The task was to identify which of 11 crystals that contain tellurium has a minimum direct gap of 2.859 eV within 0.070 eV. The minimum direct gap was computed successively for individual candidates with r2SCAN in GPAW. The structures entering these calculations had been optimized with PBEsol.

The known values of the mean atomic mass for the candidates are given in the following table.

<table>
<tr><th>candidate</th><th>mean atomic mass (u)</th></tr>
<tr><td>MgCd2Te2Se (P3m1)</td><td>97</td></tr>
<tr><td>BaCuTeF (P4/nmm)</td><td>87</td></tr>
<tr><td>Na3CaYTe4 (P-43m)</td><td>79</td></tr>
<tr><td>ZnCd2Te3 (Imm2)</td><td>112</td></tr>
<tr><td>BaLiTeF (P4/nmm)</td><td>73</td></tr>
<tr><td>CaAgTeF (P4/nmm)</td><td>74</td></tr>
<tr><td>Zn4TeSe2S (Pmm2)</td><td>72</td></tr>
<tr><td>NaLiHgTe2 (P-4m2)</td><td>97</td></tr>
<tr><td>Zn3TeSeS (Imm2)</td><td>72</td></tr>
<tr><td>Cd6Te5Se (Cm)</td><td>116</td></tr>
<tr><td>LiSbTe2 (R-3m)</td><td>96</td></tr>
</table>

Among crystals that contain tellurium, a higher mean atomic mass has mostly been found together with a smaller minimum direct gap in earlier results, and the selection of candidates was guided accordingly.

1. The first candidate, ZnCd2Te3, gives a minimum direct gap of 1.380 eV.
2. As the result falls short of the target, we turned to a crystal with a lower mean atomic mass, namely Na3CaYTe4 (79 u), which yields 2.821 eV.

This agrees with the target of 2.859 eV within the tolerance, so this crystal is the one sought, identified after two runs.